Going through crystals of space group P-6m2 to hit a chosen minimum direct gap

Out of 13 crystals of space group P-6m2, which one has a minimum direct gap of 2.707 eV, within 0.090 eV? We calculate minimum direct gap one candidate at a time with r2SCAN+D4 in VASP 6.6.1.

From earlier calculations we already know the volume per atom for every candidate. The table lists them.

```
candidate  volume per atom (Å³)
CsCdCO3F                   15.7
RbCdCO3F                   14.5
LiAl2AgO4                  10.3
AlB3N4                     10.7
InTe                       36.3
KCdCO3F                    13.9
GaBAsN                     16.2
Al2SeS                     23.4
InSe                       29.8
Al2CuAgO4                  10.4
Al2AgAuO4                  11.0
In2SeS                     28.3
NaCdCO3F                   13.0
```

Earlier results for crystals of space group P-6m2 show that those with a larger volume per atom mostly have a smaller minimum direct gap. We can use that to guide the choice.

We begin with RbCdCO3F and get a minimum direct gap of 2.434 eV. Too low. Next is NaCdCO3F, whose volume per atom is smaller at 13.0 Å³, and it gives 2.935 eV. Since the result is above the target, we pick KCdCO3F with its larger volume per atom of 13.9 Å³. That gives 2.672 eV. So the search stops here: this crystal is the one, found after three runs.